## Finding the biaxial strain in the (001) plane that gives CrMoO6 (Amm2) a chosen in-plane stress

Using r2SCAN in VASP 6.6.1, we search for the biaxial strain in the (001) plane at which the in-plane stress of CrMoO6 (Amm2) comes to 1.1 GPa, allowing a deviation of 0.3 GPa. Our calculations admit no settings other than -1.5, -0.75, +0.75 and +1.5 %.

At -1.5 %, the starting point, the calculation yields -2.5 GPa.
So far the value is too low. Given that more stretching needs more tensile stress, the search turns to -0.75 %, where the calculation yields -1.3 GPa.
A straight line through the last two runs reaches the target at about +0.75 %. The nearest available setting is +0.75 %, and it gives 1.3 GPa.
The result is close enough to the target of 1.1 GPa, so no further run is needed.